Using GPAW 26.7.0 with PBE, the density of states near the Fermi level is calculated for one of 8 crystals of space group P-4m2 that contain fluorine after another, until one comes within 0.020 states/eV per atom of 0.277 states/eV per atom.

To guide the choice, the mean atomic mass is known for all candidates:

| candidate | mean atomic mass (u) |
|---|---|
| Cu2AsF | 55.25 |
| V2HF | 30.47 |
| Ti2HF | 28.93 |
| Cu2NF | 40.02 |
| Cu2PF | 44.27 |
| V3C2F | 32.64 |
| Cr2HF | 31.00 |
| Zr2HF | 50.61 |

Among crystals of space group P-4m2 that contain fluorine, a higher mean atomic mass has mostly gone with a lower density of states near the Fermi level in earlier results. That is a useful guide for picking the next candidate.

Starting with Zr2HF, the calculation gives 0.498 states/eV per atom. Since the result is above the target, a crystal with a higher mean atomic mass comes next. Cu2AsF, at 55.25 u, gives 0.276 states/eV per atom. The result falls within the tolerance, so this crystal is the answer and no more candidates need checking.